Among 17 crystals that contain potassium, one with a maximum zone-centre phonon frequency without LO shift of 132.5 cm⁻¹, within 20.0 cm⁻¹, was searched for by calculating candidates one by one with MACE-MPA-0 in MACE. Earlier calculations provide the bulk modulus for every candidate, as given below.

```
candidate	structure	bulk modulus (GPa)
RbKSb2O6	P4/mmm	126
KLuSn2O6	P4/mmm	152
K3PCl6	Fm-3m	17
KEuAl2Au2	Cm	36
KAg2PS4	I-42m	33
KYCo2O6	P4/mmm	142
KGa9Co2	P6/mmm	58
K2TaBiO6	Fm-3m	121
KSn2BiO6	C2/m	76
KHf2RuO6	C2/m	74
KPbCl3	cubic perovskite	21
KLaTi2O6	P4/mmm	181
KLaRu2Se6	P4/mmm	66
KMg9Co2	P6/mmm	24
KLaHfO4	P4/nmm	78
KBaHfNbO6	F-43m	162
KVO2	P4/mmm	112
```

In earlier results for crystals that contain potassium, those with a higher bulk modulus were mostly found to have a higher maximum zone-centre phonon frequency without LO shift, and the candidates were selected accordingly.

For KLaTi2O6, the first candidate, the calculated maximum zone-centre phonon frequency without LO shift is 735.4 cm⁻¹. Next, KEuAl2Au2 was chosen for its lower bulk modulus of 36 GPa, since the previous value was too high. It yields 240.9 cm⁻¹. With the value above the target, we turned to KPbCl3, whose bulk modulus is lower at 21 GPa, giving 124.8 cm⁻¹. Since its value matches the target of 132.5 cm⁻¹ within the tolerance, this crystal is the one that was looked for.